Using the unnamed code with PBE, runs at several values of the share of C replaced by Ge are made until the mean nearest-neighbour distance of C (diamond) is within 0.04 Å of 1.66 Å. Runs are available only at the following settings: 0, 25, 62.5, 87.5 and 100 %.

Starting at 0 %, the calculation gives 1.55 Å. Since the first value, taken at one end of the available settings, was too low, the remaining candidates all lie on a single side. Next comes 25 %, and it gives 1.73 Å. Here the search runs out of settings. The result for 0 % and the result for 25 % sit on either side of 1.66 Å, but neither is within the tolerance. Of the two, 25 % comes closest with 1.73 Å. Joining the two results with a straight line reaches 1.66 Å near 15 %.